## A search among crystals that contain zirconium for a given electronic permittivity

Goal: find, among 11 crystals that contain zirconium, a crystal whose electronic permittivity is within 0.06 of 4.46. The electronic permittivity of each candidate is calculated separately with PBE in VASP 6.6.1.

Earlier calculations give the band gap of each candidate, listed below.

| candidate | structure | band gap (eV) |
|---|---|---|
| Li2ZrN2 | P-3m1 | 1.710 |
| Ca2ZrHfO6 | P4/mmm | 3.433 |
| ZrSi5N8 | I-4 | 3.274 |
| BaSrZrSnO6 | I-4 | 3.755 |
| ZrTiO4 | Pc | 2.855 |
| ZrSiO4 | F-43m | 4.884 |
| Zr2HfTiO8 | P-42m | 3.357 |
| NaZr2BiO6 | P4mm | 2.784 |
| Sr2ZrHfO6 | I4/m | 3.823 |
| ZrHfO4 | Pban | 4.280 |
| ZrSiO4 | P-42_1m | 2.734 |

For crystals that contain zirconium, earlier results indicate that the electronic permittivity is mostly lower where the band gap is larger. The choice of candidates follows this trend. Candidate 1, Li2ZrN2, yields 7.64. Above target, so the search moves to BaSrZrSnO6, with a larger band gap (3.755 eV), and obtains 4.50. This value matches the target of 4.46 within the tolerance, so the search ends with this crystal.